# Setting the mean nearest-neighbour distance of MgO2 (Pa-3) through the biaxial strain in the (001) plane

The task is set for MgO2 (Pa-3). At which biaxial strain in the (001) plane does its mean nearest-neighbour distance come to 1.685 Å, within 0.002 Å? Calculations with LAK in VASP are used to answer this. Available settings: -4.5, -3, -1.5 and 0 %. No other settings can be run.

At −3 %, a first value of 1.673 Å is obtained. 0 % is chosen next. The reason is that the current value is too low and stretching a crystal usually moves its atoms apart. The run at 0 % gives 1.697 Å.

A straight line through the last two runs reaches the target at about −1.5 %. The nearest available setting is −1.5 %. It gives 1.685 Å. This lies within the tolerance of the target. The search is finished after three runs.